Calculations with EAM in LAMMPS 22 Jul 2025 determine the surface energy of 12 films with (11-20) faces, one at a time, until one comes to 1.88 J/m², within 0.03 J/m².

The table lists the mean nearest-neighbour distance of each candidate from earlier calculations.

| candidate | crystal structure | film | mean nearest-neighbour distance (Å) |
|---|---|---|---|
| CoPd(11-20) | R-3m | 6.7 Å | 2.5473 |
| TiCu(11-20) | WC type | 4.1 Å | 2.6492 |
| Co2NiPd(11-20) | R-3m | 5.1 Å | 2.4666 |
| TiAl(11-20) | WC type | 5.7 Å | 2.7394 |
| FeNiCu(11-20) | P3m1 | 5.0 Å | 2.4606 |
| MgZr(11-20) | R-3m | 7.6 Å | 3.0031 |
| Al2Ni(11-20) | P-3m1 | 7.0 Å | 2.4645 |
| Ag3Au(11-20) | R-3m | 5.7 Å | 2.7612 |
| AlCu2Ag2(11-20) | R3m | 4.2 Å | 2.6063 |
| AuPd(11-20) | R-3m | 7.0 Å | 2.7009 |
| Al3Ni(11-20) | R-3m | 8.5 Å | 2.5407 |
| FeNi(11-20) | WC type | 7.6 Å | 2.4575 |

Earlier results for films with (11-20) faces show that those with a larger mean nearest-neighbour distance mostly have a lower surface energy. This trend guided the choice of candidates. A first calculation for MgZr(11-20) yields 1.43 J/m². Too low, so the search moves to a smaller mean nearest-neighbour distance. TiAl(11-20), with 2.7394 Å, gives 1.26 J/m². TiAl(11-20) goes against the rule of thumb and moves away from the target. Other factors than the mean nearest-neighbour distance play a part, and the search goes on. Since the value is below the target, FeNi(11-20) is chosen for its smaller mean nearest-neighbour distance of 2.4575 Å. Its result is 1.88 J/m². The crystal matches the target of 1.88 J/m². The search ends after three runs.